# Locating the strain along [0001] under uniaxial stress that yields a desired band gap for Lu2O3 (P-3m1)

At which strain along [0001] under uniaxial stress does the band gap of Lu2O3 (P-3m1) reach 4.048 eV, within 0.005 eV? We answer this with PBE calculations in VASP 6.6.1. Only the settings -0.8, 0, +0.8 and +1.6 % are admissible for the calculations.

The search begins at 0 %, with a result of 4.079 eV. Too high, but a single point leaves the direction open, so a second run follows at +1.6 %. It yields 4.016 eV. A linear estimate from the last two points places the target near +0.79 %. We run the closest setting, +0.8 %, and obtain 4.047 eV. No further adjustment is required, as this result meets the tolerance.